Control of the uniaxial stress of MnGaCo2 (Heusler) through the strain along [110] under uniaxial stress

We sought the strain along [110] under uniaxial stress at which the uniaxial stress of MnGaCo2 (Heusler) reaches -3.6 GPa, within 0.3 GPa. The uniaxial stress was calculated with PBE in VASP. Only -1.5, -0.75, +0.75 and +1.5 % are available as settings for the runs.

The first run, at +0.75 %, gives 1.7 GPa. It is known that more stretching needs more tensile stress. The result so far was too high, so the next setting was -1.5 %. This gave -3.4 GPa. This is within the tolerance, and the search ends.